**Rb3Ca2Cl7 (I4/mmm): the biaxial strain in the (110) plane required for a prescribed density**

Calculations at the PBEsol level in VASP were used to locate the biaxial strain in the (110) plane at which Rb3Ca2Cl7 (I4/mmm) attains a density of 2.625 g/cm³, to within 0.006 g/cm³. Runs can be carried out only at -2, -1, 0, +1 and +2 %, with no intermediate settings.

The search starts at 0 % with a result of 2.570 g/cm³. So far the value is too low. It is known that stretching a crystal usually lowers its density, and the search therefore continues with −1 %, for which we obtain 2.599 g/cm³.

The linear estimate based on the last two runs is about −1.9 %, and the closest setting that can be used, −2 %, gives 2.628 g/cm³. This agrees with the target of 2.625 g/cm³ within the tolerance, and the search therefore ends here.